# Which of the crystals with the fluorite structure has the wanted degree of spin polarisation near the Fermi level

We search 11 crystals with the fluorite structure for one with a degree of spin polarisation near the Fermi level of 78.00 %, within 3.00 %. Each candidate is calculated separately with PBEsol in VASP.

For each candidate, the volume per atom is known from earlier calculations:

| candidate | volume per atom (Å³) |
|---|---|
| MnAl2 | 16.64 |
| CoAg2 | 17.10 |
| CrSi2 | 14.61 |
| VO2 | 8.63 |
| CoNi2 | 12.33 |
| CoRu2 | 14.05 |
| TbH2 | 11.58 |
| PrO2 | 12.81 |
| NiPt2 | 15.25 |
| CoCu2 | 13.27 |
| SmH2 | 13.43 |

Among crystals with the fluorite structure, volume per atom and degree of spin polarisation near the Fermi level mostly move in opposite directions: a larger volume per atom tends to mean a lower degree of spin polarisation near the Fermi level. This guides our choice.

First candidate: PrO2, with 100.00 %.

Above target. CoRu2 has a larger volume per atom, 14.05 Å³, and gives 14.23 %.

From the last two results, a straight line gives about 13.13 Å³ for the volume per atom. We take CoCu2 (13.27 Å³) and get 77.77 %.

That is the crystal we were after. The search ends.